Calculations with LDA, run in SIESTA, can tell us at which biaxial strain in the (100) plane the density of TaInSe2S2 (Pm) comes to 6.46 g/cm³, within a tolerance of 0.01 g/cm³. It helps to keep in mind that the calculations cover just -0.5, 0, +0.5 and +1 %, and nothing beyond these settings.

Starting at 0 %, the calculation returns 6.41 g/cm³. With the current result too low, physics offers a clear hint: stretching a crystal usually lowers its density. Following that hint, the search moves to −0.5 %, which gives 6.47 g/cm³. With this, the target of 6.46 g/cm³ is met within the tolerance, and no further runs are needed.